**Dependence of the mean nearest-neighbour distance of InO (I4/mmm) on share of In replaced by Al**

Using PBEsol in VASP 6.6.1, we search for the share of In replaced by Al at which InO (I4/mmm) has a mean nearest-neighbour distance of 2.01 Å, to within 0.01 Å. Calculations are available only at 0, 25, 50, 75 and 100 %.

The first run, at 100 %, gives 1.92 Å.

At the extreme setting the first result was too low, which leaves settings on one side only. The next run, at 75 %, gave 1.94 Å.

The change went the right way but fell short. Continuing to 50 % gives 1.98 Å.

The linear estimate from the last two runs places the target near 31 %. We run at 25 %, the closest available setting, and obtain 2.01 Å.

This result lies within the tolerance, which ends the search after four runs.